### Going through crystals that contain silicon for one with the wanted band gap

Task: among 10 crystals that contain silicon, find one with a band gap of 3.211 eV to within 0.100 eV. Candidates are calculated one after another with RPBE in GPAW. Structures come from an earlier relaxation with PBEsol.

Here is the mean atomic mass for every candidate, known before the search:

```
candidate     structure  mean atomic mass (u)
Mg4SiGeSn2N8         P1                    34
TiSi3O8            P2/m                    22
Si7Sn5               Cm                    66
VPdSiGe              Pm                    65
Si5GeN8             I-4                    23
Co3Pd3Si2Ge         P-6                    69
ZrSi               Pnma                    60
LuNbSi2O8         I-4m2                    38
NbAlSi2O8         I-4m2                    25
MgSi                P-1                    26
```

In earlier results for crystals that contain silicon, those with a higher mean atomic mass mostly showed a smaller band gap. So we lean on the mean atomic mass when choosing. Starting with Si5GeN8: 3.754 eV. The last result is above the target, so the search moves to a higher mean atomic mass. Mg4SiGeSn2N8, with 34 u, gives 1.932 eV. Linear estimate: a mean atomic mass of about 26 u. The nearest remaining candidate is MgSi at 26 u, which gives 0.000 eV. That went the wrong way for MgSi. Mean atomic mass clearly isn't the whole story, but the search goes on. Since the value is too low, we move to a crystal with a lower mean atomic mass, namely NbAlSi2O8 at 25 u. Its result is 3.228 eV. This is the crystal we were looking for, found after four runs.